Looking through crystals of space group I-4 for a suitable Debye temperature

Using UPET 0.3.1 with PET-OMAD-S+D3(BJ), the Debye temperature is calculated for one candidate at a time, to find which of 10 crystals of space group I-4 has a value of 170 K, within 20 K. Before the search starts, the mean atomic mass of each candidate is known. The values are given below.

```
candidate   mean atomic mass (u)
Zn2SiGeAs4                  66.4
BiPS4                       61.4
NaAlSi2N4                   20.3
Al5AsP4                     33.4
GaAg2BTe4                  100.8
CaMgAlAgS4                  40.9
CaMgPb2P4                   75.3
Si5GeC4                     26.1
Mg2SiSnN4                   31.4
AlAgSi2N4                   30.9
```

For crystals of space group I-4, previous calculations suggest that a higher mean atomic mass usually goes together with a smaller value of the Debye temperature. The search made use of this trend. For the first candidate, Al5AsP4, the calculated Debye temperature is 471 K. This is too high, so the next candidate has a higher mean atomic mass: Zn2SiGeAs4, with 66.4 u. It gives 335 K. The result lies above the target, so CaMgPb2P4 is tried next, as its mean atomic mass is higher (75.3 u). It gives 160 K. This is within the tolerance of the target, so this crystal is the one that was looked for.